We look among 12 magnesium-doped crystals that contain oxygen for a change in volume per atom of -2.1 % within 0.2 %, calculating one candidate after another with PET-OMAD-S in UPET. Distance to the site's neighbours for each candidate, from earlier calculations:

```
candidate  crystal structure                                                               defect  mean distance to neighbours (Å)
Al4GaCuO8              F-43m                                           Mg-doped, cell of 28 atoms                             2.04
NaIO4                 I4_1/a                                           Mg-doped, cell of 24 atoms                             2.32
RuBiO3                   R3c                                           Mg-doped, cell of 30 atoms                             2.19
Ba2TiNbO6             P4/mmm                                           Mg-doped, cell of 40 atoms                             2.13
NaLiTa2O6                 R3                                           Mg-doped, cell of 40 atoms                             2.16
LiInO                   Cmmm  Mg-doped, −0.8% biaxial strain in the (110) plane, cell of 24 atoms                             1.92
NaCuO2                  C2/m                                           Mg-doped, cell of 48 atoms                             2.17
BiVO4                 I4_1/a                                           Mg-doped, cell of 24 atoms                             2.34
LiTa2AgO6                 R3                                           Mg-doped, cell of 40 atoms                             2.15
InCu7O4                 C2/m                                           Mg-doped, cell of 24 atoms                             1.92
ZnO                rock salt                                           Mg-doped, cell of 32 atoms                             2.12
LiGeBO4                  I-4  Mg-doped, −1.2% biaxial strain in the (001) plane, cell of 56 atoms                             1.98
```

Earlier results for magnesium-doped crystals that contain oxygen show that those with a larger distance to the site's neighbours mostly have a smaller change in volume per atom. This guides the choice.

Mg-doped InCu7O4 comes first and yields 0.4 %. To come down, the search turns to a larger distance to the site's neighbours: Mg-doped Al4GaCuO8 (distance to the site's neighbours 2.04 Å) yields 0.7 %. Mg-doped Al4GaCuO8 contradicts the rule of thumb, moving away from the target. The distance to the site's neighbours is not all that counts, and the search goes on. To come down, the search turns to a larger distance to the site's neighbours: Mg-doped NaCuO2 (distance to the site's neighbours 2.17 Å) yields -2.0 %. This crystal is therefore the answer, found after three runs.